## Which biaxial strain in the (001) plane brings WO3 (P-42_1m) to the set mean nearest-neighbour distance

Goal: find the biaxial strain in the (001) plane at which the mean nearest-neighbour distance of WO3 (P-42_1m) reaches 1.815 Å, within 0.001 Å. Calculations with PBE in VASP answer this. We can run at -1.2, 0, +1.2 and +2.4 %, nothing in between.

Starting at 0 %: 1.810 Å. Current result too low, and stretching a crystal usually moves its atoms apart, so the search moves to +1.2 %. Result: 1.815 Å. The search ends with this run, as the result lies within the tolerance.